# Finding a crystal with a given volume per atom among crystals that contain boron

Which of 14 crystals that contain boron has a volume per atom of 12.025 Å³, within 0.800 Å³? To answer this, the volume per atom of one candidate after another is calculated with PET-OMAD-S in UPET 0.3.1.

The table below gives the known mean atomic mass of every candidate.

```json
[
  {"candidate": "InBSb2", "structure": "P3m1", "mean atomic mass (u)": 92.29},
  {"candidate": "ScAl2BSb4", "structure": "P3m1", "mean atomic mass (u)": 74.60},
  {"candidate": "RuB4", "structure": "Pnnm", "mean atomic mass (u)": 28.86},
  {"candidate": "FeNiB2", "structure": "Pmc2_1", "mean atomic mass (u)": 34.04},
  {"candidate": "AlIn4BBi4P2", "structure": "C222", "mean atomic mass (u)": 116.24},
  {"candidate": "Ta4BC", "structure": "P4/nbm", "mean atomic mass (u)": 124.44},
  {"candidate": "AlB3P4", "structure": "P3m1", "mean atomic mass (u)": 22.91},
  {"candidate": "VWB2", "structure": "Amm2", "mean atomic mass (u)": 64.10},
  {"candidate": "InBAs2", "structure": "Cm", "mean atomic mass (u)": 68.87},
  {"candidate": "ScAlB2N4", "structure": "P3m1", "mean atomic mass (u)": 18.70},
  {"candidate": "In3BAs4", "structure": "R3m", "mean atomic mass (u)": 81.87},
  {"candidate": "YIn2BN4", "structure": "I4/mmm", "mean atomic mass (u)": 48.17},
  {"candidate": "LaAl2BO6", "structure": "R32", "mean atomic mass (u)": 29.97},
  {"candidate": "B6Sb5As", "structure": "Cm", "mean atomic mass (u)": 62.38}
]
```

Earlier results for crystals that contain boron show that those with a higher mean atomic mass mostly have a larger volume per atom. This trend guides the choice of the next candidate. The first calculation, for Ta4BC, yields a volume per atom of 13.011 Å³. The result lies above the target, so the next choice is AlIn4BBi4P2, with a lower mean atomic mass of 116.24 u. This gives 29.261 Å³. The result for AlIn4BBi4P2 went in the opposite direction to what the rule of thumb suggests, so the mean atomic mass is not the whole story. We go on with the search. To bring the value down toward the target, we move to a lower mean atomic mass with YIn2BN4, whose mean atomic mass is 48.17 u. Its result is 12.078 Å³. That value is close enough to the target of 12.025 Å³, so this crystal is the one sought.